# The electron affinity across films that contain oxygen: finding a match to a target

Among 15 films that contain oxygen, we look for one with an electron affinity of 4.47 eV, within 0.10 eV. Each candidate is calculated in turn, using revTPSS in VASP. The crystal structures had been relaxed beforehand with a different method, PBE.

The band gap of each candidate is known from earlier calculations and is listed below.

```
candidate        crystal structure                     film  band gap (eV)
SiGeO4(110)                 C222_1                   15.2 Å          4.150
BaSrZrHfO6(100)                I-4                    8.8 Å          3.762
HfGeO4(100)                   Cmmm                    9.8 Å          0.681
LuScO3(001)                      –   12 Å, O at the surface          4.054
LiCoO2(11-20)               P6_3mc                    5.7 Å          0.182
LiAlO2(001)               P4_12_12                    9.4 Å          3.933
TiGe2O6(001)                    C2                   17.6 Å          4.156
MgZnO2(100)                   Pmmn                    7.6 Å          0.557
YTaO4(010)                    C2/c                   16.6 Å          3.690
Si5Se2O8(0001)                   –   9 Å, Se at the surface          2.638
In2O3(0001)                      –  10 Å, In at the surface          1.417
AlBiO3(001)                   C2/m                   13.5 Å          1.661
Ta2O5(010)                    Pmmn                   19.7 Å          1.116
Rh2O3(0001)                   R-3c                    9.4 Å          0.589
SiO2(100)                 P4_12_12                   12.7 Å          2.493
```

Earlier results for films that contain oxygen show that those with a larger band gap mostly have a smaller electron affinity. This guides the choice of the next candidate.

The first candidate is Rh2O3(0001), with an electron affinity of 4.35 eV. The value is below the target, so we turn to a crystal with a smaller band gap. For MgZnO2(100), at 0.557 eV, the result is 4.23 eV. This is a step in the wrong direction: MgZnO2(100) departs from the target despite the rule of thumb. So the band gap does not decide everything, and we carry on. To bring the value up, we pick LiCoO2(11-20), whose band gap of 0.182 eV is smaller. This yields 4.50 eV. This result is within the tolerance of the target value, so the search stops, having needed three runs.